The task: find the biaxial strain in the (001) plane at which W4Se7S (Cm) has a band gap of 1.37 eV, give or take 0.02 eV. Calculations with GFN1-xTB, run in tblite 0.8.0, will answer it. Before you choose, check which settings are available. The calculations exist only for -3, -2, -1 and 0 %.

Our first try is at -1 %, and it gives 1.27 eV.

Since the result is too low and a single run cannot show the direction, we try -3 % next, which gives 0.99 eV.

From the last two runs, a linear estimate puts the target at roughly -0.3 %. We take 0 %, the nearest available setting, and obtain 1.37 eV.

We are now within the tolerance, which ends the search after three runs.